# Finding a target density for GeSn (zinc blende) by varying the pressure

Here we search for the pressure that gives GeSn (zinc blende) a density of 5.97 g/cm³, with a tolerance of 0.02 g/cm³, by running GFN1-xTB calculations in tblite. Runs are available at 0, 1.5, 3, 4.5 and 6 GPa and at no other settings.

Our starting point is 0 GPa, which gives 5.62 g/cm³.
A value that is too low can be corrected with some basic physics: pressure raises the density. So we move to 1.5 GPa. This gives 5.74 g/cm³.
Drawing a straight line through the last two results, we expect the target near 4.4 GPa. We run at 4.5 GPa, the closest setting we can use, and get 5.97 g/cm³.
That result is close enough to 5.97 g/cm³, and we can stop.